There are 12 crystals of space group Pm to choose from. We look for one with a band gap of 3.008 eV, within 0.200 eV. The band gap is calculated with GLLB-SC in GPAW, one candidate at a time. The crystal structures were relaxed beforehand with PBE.

The following table gives the known mean atomic mass of every candidate.

| candidate | mean atomic mass (u) |
|---|---|
| SiGeSnN4 | 39.4 |
| ScAl7N8 | 21.6 |
| Pb4TeSe2S | 143.3 |
| GaAl3N4 | 25.8 |
| AlIn3N4 | 53.4 |
| AlGa2BAs4 | 59.6 |
| TaNb2VO10 | 41.3 |
| WSnO5 | 54.6 |
| Si3Ge2SnN8 | 32.9 |
| MgZn2CdO4 | 41.4 |
| YGaH2O4 | 28.1 |
| MgZnCd2Te3Se | 97.0 |

We know something about crystals of space group Pm from earlier results. When their mean atomic mass rises, their band gap mostly falls. So a candidate with a higher mean atomic mass likely has a smaller band gap.

1. First comes GaAl3N4. The calculated band gap is 5.274 eV.
2. Too high. We move to a higher mean atomic mass and choose AlGa2BAs4 (59.6 u). The result is 0.888 eV.
3. A linear estimate from the last two results points to a mean atomic mass near 43.3 u. The closest remaining candidate is MgZn2CdO4 (41.4 u). The result is 2.441 eV.
4. The last two results give a linear estimate. The target should lie at a mean atomic mass of about 34.8 u. Among those left, Si3Ge2SnN8 is closest at 32.9 u. It yields 4.085 eV.
5. Draw a straight line through the last two points. It meets the target at a mean atomic mass of about 38.5 u. We take SiGeSnN4, with 39.4 u, which gives 2.881 eV.

This crystal meets the tolerance. The search ends after five runs.